# Screening crystals that contain yttrium for a target elastic constant C33

This search covers 12 crystals that contain yttrium. The target elastic constant C33 is 76.0 GPa, within 10.0 GPa. Candidates are calculated one after the other with PET-OMat-S in UPET.

For each candidate, earlier calculations provide the mean nearest-neighbour distance. These values are listed below.

| candidate | structure | mean nearest-neighbour distance (Å) |
|---|---|---|
| LaY2 | P-6m2 | 3.595 |
| YV3Mn3Ge6 | P6mm | 2.570 |
| Y2AgGe2 | P4/mbm | 2.762 |
| Li2YB2C | I4/mmm | 1.940 |
| YSi2 | P6/mmm | 2.609 |
| Y4GaN5 | R3m | 2.186 |
| YZrCu2Ru2 | P3m1 | 2.709 |
| GdYN2 | P4/mmm | 2.471 |
| Y3Si2I | P-3m1 | 2.921 |
| YSc2N3 | I4/mmm | 2.233 |
| YCd4BiO4 | P4/mmm | 2.358 |
| LaYAu2Bi4 | P4mm | 3.161 |

Earlier results for crystals that contain yttrium show a trend. Those with a larger mean nearest-neighbour distance mostly have a lower elastic constant C33. This guides the choice of candidates.

The search starts with LaY2. Result: 58.6 GPa. This is too low. The next choice is LaYAu2Bi4, whose mean nearest-neighbour distance is smaller, at 3.161 Å. It gives 71.0 GPa. The result is within the tolerance. This crystal is the answer. The search took two runs.